The search concerns TiSi (Cmmm): which thickness of a film with (010) faces gives a surface energy of 1.144 J/m², within 0.007 J/m²? It is carried out with r2SCAN in VASP 6.6.1. Runs can be performed at the following settings only: 4.1, 6.2, 8.3 and 10.3 Å.

At 4.1 Å, the first result is 1.057 J/m².

The result from the first run, made at one end of the settings, is too low. The search is thus confined to one side, and 6.2 Å follows. The value obtained is 1.142 J/m².

This result lies within the tolerance, so no further runs are needed. Total: two runs.